A bulk modulus of 46.77 GPa, within 4.00 GPa, is sought among 10 crystals that contain indium, calculating the candidates one by one with MACE-MPA-0 in MACE.

The table below lists the mean nearest-neighbour distance of every candidate, taken from earlier calculations.

| candidate | structure | mean nearest-neighbour distance (Å) |
|---|---|---|
| Ca3In3CdPb | R-3m | 3.3571 |
| Na2Li4InSb | R-3m | 2.9789 |
| AlInO3 | R-3c | 1.9620 |
| Ga2In4As3P3 | Cm | 2.5267 |
| AlGaIn2AsP3 | Cm | 2.4575 |
| ScGaInSb3 | I4mm | 2.8750 |
| AlInAg2O4 | P-31m | 2.0317 |
| Al3GaIn3Sb7 | R3m | 2.7348 |
| InAuS2 | R-3m | 2.3899 |
| AlGa3InSbAs4 | Cm | 2.5217 |

The choice is guided by earlier results for crystals that contain indium, in which the bulk modulus is mostly lower where the mean nearest-neighbour distance is larger.

Starting with InAuS2, the result is 62.96 GPa. Since the result lies above the target, the next candidate should have a larger mean nearest-neighbour distance. The choice is Ga2In4As3P3 (2.5267 Å), giving 61.60 GPa. Since the result is too high, Al3GaIn3Sb7 is taken next, with its larger mean nearest-neighbour distance of 2.7348 Å. It gives 45.16 GPa. The crystal sought is thus found, its value meeting the target of 46.77 GPa within the tolerance.